The task is to find, among 13 crystals that contain aluminium, a crystal with a formation energy of -0.87 eV/atom. The tolerance is 0.08 eV/atom. The calculations use PBEsol in SIESTA 5.4.2, one candidate at a time. The volume per atom of every candidate is known from earlier calculations. It is shown below.

| candidate | volume per atom (Å³) |
|---|---|
| AlW6 (Fmmm) | 15.65 |
| Sr2AlBiO6 (P4/mmm) | 13.25 |
| AlGaBiAs (I2_12_12_1) | 27.34 |
| Al2NiPt (Heusler) | 13.22 |
| Al3Cu3Ag2 (C2/m) | 14.15 |
| NaAlSi (P4/nmm) | 20.52 |
| AlIn2Sb3 (I-4m2) | 32.99 |
| Al3B2As5 (R3m) | 19.31 |
| Al2SbP (P3m1) | 24.93 |
| SrZrAl8 (C2/m) | 19.90 |
| Al2GaInO6 (P-6m2) | 11.09 |
| Al2InN3 (Immm) | 9.94 |
| ZnAl2GeO6 (I4/m) | 10.41 |

Earlier results for crystals that contain aluminium help here. In them, volume per atom and formation energy mostly increase together. The choice of candidate follows from this.

The search begins with Al3Cu3Ag2, which gives -0.07 eV/atom.

Since the result is too high, the next candidate has a smaller volume per atom. It is Al2InN3, whose volume per atom is 9.94 Å³. The calculation gives -0.87 eV/atom.

The result lies within the tolerance. So this is the crystal sought.